## Finding the wanted defect formation energy among point defects in crystals that contain indium

This exercise looks for a defect formation energy of 5.8 eV, within 0.2 eV, among 11 point defects in crystals that contain indium. Candidates are run one after the other with PBE in VASP.

The table below lists the outward shift of the neighbours of each candidate from earlier calculations.

| candidate | crystal structure | defect | mean outward shift of neighbours (Å) |
|---|---|---|---|
| MnInNi2 | Heusler | Ni-on-Mn antisite, cell of 32 atoms | -0.01 |
| AlInSbP | R3m | Al-on-Sb antisite, cell of 28 atoms | -0.06 |
| VInSi2O8 | I-4m2 | V-on-Si antisite (site 1 of 2), cell of 36 atoms | 0.06 |
| Al2InAs2P | Imm2 | Al-on-As antisite (next to 4 Al), cell of 30 atoms | 0.09 |
| In2Ni3S2 | R-3m | Ni-on-In antisite (6-fold site), cell of 28 atoms | -0.01 |
| ScGaInN3 | P3m1 | In-on-Ga antisite, cell of 24 atoms | 0.14 |
| InBi2SbTe6 | – | Bi vacancy (site 1 of 2), sheet, cell of 19 atoms | -0.02 |
| GaIn3O6 | R3 | In vacancy (site 1 of 3), cell of 39 atoms | 0.16 |
| Al2In2Sb3As | Pmm2 | As-on-Al antisite (next to 2 As and 2 Sb), cell of 32 atoms | 0.10 |
| InCuO2 | P6_3/mmc | In vacancy, cell of 31 atoms | 0.21 |
| KInSn | half-Heusler | Sn vacancy, cell of 23 atoms | 0.00 |

Within point defects in crystals that contain indium, earlier results show that the defect formation energy is mostly higher when the outward shift of the neighbours is larger. Candidates are chosen with this in mind.

For the V-on-Si antisite in VInSi2O8, the first candidate, the calculation gives 0.1 eV. We need a higher value and therefore a larger outward shift of the neighbours. The next candidate, the In vacancy in InCuO2 (0.21 Å), yields 5.7 eV. This crystal is the one that was looked for, and the search ends.